### The ionisation energy of films with (11-20) faces and the search for a target value

Which of 9 films with (11-20) faces has an ionisation energy of 5.1 eV, within 0.1 eV? To find out, the ionisation energy is calculated with LDA in SIESTA 5.4.2 for one candidate at a time. Before these calculations, the structures were relaxed with a different method, r2SCAN. Earlier calculations provide the band gap of every candidate. These values are collected in the following table.

```
candidate,crystal structure,film,band gap (eV)
Zn2HgTe3(11-20),P3m1,4.4 Å,2.1
Ga2In3As5(11-20),R3m,8.4 Å,1.0
MgHgTe2(11-20),R3m,9.2 Å,1.5
YH2Cl(11-20),P6/mmm,11.4 Å,0.9
ZnCd4Te4Se(11-20),R3m,4.5 Å,2.1
Na2PdC2(11-20),P-3m1,6.7 Å,0.6
Ga2InB2Sb5(11-20),R3m,4.1 Å,1.1
ScInO3(11-20),R3m,3.4 Å,2.1
SnPb4TeS4(11-20),R3m,4.2 Å,1.3
```

Earlier results for films with (11-20) faces show that those with a larger band gap mostly have a higher ionisation energy. We use this to guide the choice among the candidates.

Starting with Zn2HgTe3(11-20), we obtain an ionisation energy of 5.6 eV. The result lies above the target, and we therefore turn to a crystal with a smaller band gap: MgHgTe2(11-20), whose band gap is 1.5 eV. It gives 5.6 eV. This is too high, so the next candidate should have a smaller band gap. We take Ga2In3As5(11-20), with a band gap of 1.0 eV, and obtain 5.1 eV. This crystal therefore meets the target of 5.1 eV within the tolerance, and the search ends after three runs.